We're looking among 13 crystals of three elements for one with a minimum direct gap of 2.58 eV, give or take 0.20 eV. Each candidate is calculated with r2SCAN+D3(BJ) in the unnamed code, one after the other. We can start from what earlier calculations tell us, namely the volume per atom of each candidate:

```
candidate        volume per atom (Å³)
H8C13O (P2/c)                     9.3
HfTiS4 (P-3m1)                   20.8
H2Se6C7 (P-1)                    17.2
H2C7O6 (P-1)                     10.2
Zr3HfO8 (P-4m2)                  11.1
AuBS2 (I-42d)                    15.8
ZrSi4C5 (R3m)                    11.4
In2SeS (R3m)                     27.9
ZnH6C2 (P2_1/c)                   9.3
In4Se3S3 (P2/m)                  24.3
H3SeC4 (P2_1/c)                  12.0
Sc4In3N7 (C2/m)                  11.8
B3PN2 (Amm2)                     11.2
```

For crystals of three elements, the volume per atom and the minimum direct gap have mostly moved in opposite directions in earlier results: a larger volume per atom, a smaller minimum direct gap. That tells us where to look next.

For the first run we take HfTiS4 and get 0.54 eV. We're under the target, so the next candidate should have a smaller volume per atom. H3SeC4 has 12.0 Å³, and it comes out at 2.58 eV. That meets the target of 2.58 eV within the tolerance, so this crystal is the answer. The search took two runs.